**Looking through crystals of space group P-3m1 that contain chlorine for a set value of band gap**

The question is which of 8 crystals of space group P-3m1 that contain chlorine has a band gap of 3.371 eV, to within 0.070 eV. The band gap is calculated for one candidate at a time with PBE in GPAW 26.7.0. Before these calculations, all structures were relaxed with PBEsol.

Known values of mean atomic mass for all candidates:

| candidate | mean atomic mass (u) |
|---|---|
| Li2AuCl3 | 53 |
| Rb2LiRhCl6 | 49 |
| Cu2AuCl3 | 72 |
| SrHfCl2 | 84 |
| NaAgCl2 | 50 |
| Li5AgCl6 | 30 |
| Ti2NCl | 36 |
| K2AuCl3 | 64 |

Previous results suggest that, for crystals of space group P-3m1 that contain chlorine, the band gap is mostly smaller where the mean atomic mass is higher. Candidates are picked with this in mind.

Starting with Rb2LiRhCl6: 1.708 eV.

Below target, hence a candidate with a lower mean atomic mass: Li5AgCl6, with 30 u, giving 3.329 eV.

That matches the target of 3.371 eV. Search closed after two runs.